Question: which of 10 films with (10-10) faces reaches a surface energy of 2.5 J/m², within 0.1 J/m²? I compute candidates one by one using PBEsol in GPAW.

For each candidate, the mean nearest-neighbour distance is already known from earlier calculations:

```
candidate	crystal structure	film	mean nearest-neighbour distance (Å)
Al(10-10)	hcp	14.8 Å	2.829
Cd(10-10)	hcp	10.2 Å	2.926
GaAs(10-10)	wurtzite	3.5 Å	2.424
NbN(10-10)	NiAs type	5.1 Å	2.113
LiYSi(10-10)	P-62m	18.0 Å	2.743
Li5Al4(10-10)	P-3m1	15.4 Å	2.697
TaNb2N3(10-10)	R32	5.9 Å	2.100
Pd(10-10)	P6_3/mmc	4.7 Å	2.637
CrFeTe2(10-10)	P-3m1	6.9 Å	2.578
In2BiTe3(10-10)	P-3m1	3.8 Å	2.839
```

Among films with (10-10) faces, a larger mean nearest-neighbour distance has mostly gone with a lower surface energy in earlier results. This guides which candidate I try next.

I start with In2BiTe3(10-10), which gives 0.4 J/m².

Since the value falls short, I move to a smaller mean nearest-neighbour distance and choose NbN(10-10) (2.113 Å). The result is 2.5 J/m².

It matches the target of 2.5 J/m², and I stop after two runs.